Here we look for a crystal with a density of 7.508 g/cm³, within 0.100 g/cm³, among 11 crystals of space group Pmm2. One candidate at a time is calculated with SevenNet-0+D3(BJ) using SevenNet.

We already know the mean atomic mass of all candidates. It is listed below.

| candidate | mean atomic mass (u) |
|---|---|
| TiSnN2Cl2 | 44.25 |
| KLaTi2O6 | 36.97 |
| NaYSO | 39.99 |
| LaNbPb2O6 | 74.22 |
| NaLiTa2O6 | 48.78 |
| HfTiN2Cl2 | 54.21 |
| KLiTa2O6 | 50.39 |
| Ba3HfTi2O9 | 55.35 |
| ZrGePb2O6 | 67.42 |
| Na2HgGeO4 | 47.90 |
| Sr2ZrHfO6 | 54.09 |

Among crystals of space group Pmm2, those with a higher mean atomic mass have mostly shown a higher density in earlier results. That rule guides the choice here.

1. First on the list is TiSnN2Cl2, which gives a density of 4.077 g/cm³.
2. This is too low, so a crystal with a higher mean atomic mass is taken next: ZrGePb2O6, with 67.42 u. It gives 8.028 g/cm³.
3. Because the result is too high, we choose Ba3HfTi2O9, whose mean atomic mass of 55.35 u is lower. Its result is 6.724 g/cm³.

After three runs, it is time to take stock. The rule behind the search, together with the results we have, places the wanted mean atomic mass between 55.35 u and 67.42 u. No candidate that is still untried lies in that range. Of everything computed, ZrGePb2O6 came nearest, at 8.028 g/cm³.